# Setting the lattice parameter c of LaAlO3 (Imma) by variation of pressure

The aim is to find the pressure that brings the lattice parameter c of LaAlO3 (Imma) to 5.3255 Å, within a tolerance of 0.0030 Å. The calculations are carried out with PBEsol in VASP 6.6.1. It should be recorded that runs were possible at 0, 2, 4 and 8 GPa and at no other settings.

Starting at 0 GPa, the calculation yielded 5.3623 Å.

Given that pressure usually shortens the lattice parameters, a value that is too high indicates on which side the next setting should lie. Accordingly, 4 GPa was chosen and gave 5.3266 Å. The result agrees with the target of 5.3255 Å within the tolerance, so no further runs are needed. The search took two runs.